At what pressure does the minimum direct gap of KYS2 (R-3m) equal 3.167 eV to within 0.005 eV? This is determined by RPBE calculations in VASP. The set of permitted settings is restricted to 0, 1, 2 and 3 GPa.

Run 1: at 2 GPa, result 3.126 eV. The value is below the target. To find which way the setting must move, a second run is made at 3 GPa, which gives 3.089 eV.

From the last two runs a linear estimate gives about 0.9 GPa, so the next run is at 1 GPa, the nearest setting to it. It returns 3.164 eV. The result lies within the tolerance, so the search ends here.